# Tuning the volume per atom of In2AsP (P3m1) through the share of As replaced by Sb

I ask at which share of As replaced by Sb the volume per atom of In2AsP (P3m1) reaches 28.78 Å³, within 0.20 Å³, and answer this with PBEsol calculations in VASP 6.6.1. Only the settings 0, 33.3, 66.7 and 100 % could be computed, so the answer has to be chosen from among them.

The initial run at 33.3 % gives a value of 27.73 Å³. This is too low, and a single run does not show which direction to take, so I run a second calculation at 66.7 %. It gives 28.76 Å³. The result agrees with 28.78 Å³ within the tolerance, which concluded the search. In total I made two runs.